Using MACE-MPA-0 in MACE 0.3.16, runs on SiO2 (P3_121) are made at several values of pressure until the volume per atom comes to 12.44 Å³, within 0.10 Å³. It should be recorded that runs were possible at 0, 3, 6 and 12 GPa and at no other settings.

The initial run at 0 GPa returned 13.37 Å³.

Given that pressure lowers the volume per atom, a value that is too high indicates on which side the next setting should lie. Accordingly, 6 GPa was chosen and gave 11.75 Å³.

The last two results, joined by a straight line, indicate roughly 3.4 GPa. At 3 GPa, the closest setting, the result was 12.40 Å³.

The result agrees with the target of 12.44 Å³ within the tolerance, so no further runs are needed. The search took three runs.

For reference, all runs are collected in the following table in chronological order.

\begin{tabular}{lr}
\hline
pressure (GPa) & volume per atom (Å³) \\
\hline
0 & 13.37 \\
6 & 11.75 \\
3 & 12.40 \\
\hline
\end{tabular}